Finding the pressure at which YScSb4 (Amm2) reaches a target density

This part of the report searches for the pressure that gives YScSb4 (Amm2) a density of 6.771 g/cm³, within 0.008 g/cm³, based on calculations with PET-OMat-S in UPET 0.3.1. Only the settings 0, 0.5, 1 and 1.5 GPa were available for the runs.

At 0 GPa, the first calculation gives 6.602 g/cm³. It is known that pressure raises the density. As the current value was too low, this pointed towards 1 GPa, and that run returned 6.714 g/cm³. A linear estimate from the last two runs puts the target near 1.51 GPa, so I chose the nearest available setting, 1.5 GPa, where the result is 6.770 g/cm³. As this falls within the allowed deviation from 6.771 g/cm³, the search stopped here, having taken three runs in total.